The minimum direct gap of CdTe (wurtzite) was to be brought to 2.1 eV, within 0.1 eV, by choosing the thickness of a film with (10-10) faces. Each run used r2SCAN+rVV10 in VASP 6.6.1. Structure relaxation had been done earlier with PBE. Runs were possible only at 4, 8.1, 12.1 and 16.2 Å.

The first run, at 16.2 Å, gave 1.4 eV.
An initial value below the target, obtained at the limit of the range, left settings on only one side to try. Next was 8.1 Å: 1.7 eV.
The direction was right, the step too small. The next run, at 4 Å, gave 2.1 eV.
The result fell inside the tolerance, so no further runs were made. The search took three runs.

The runs were carried out in the following order.

```
thickness (Å)	minimum direct gap (eV)
16.2	1.4
8.1	1.7
4	2.1
```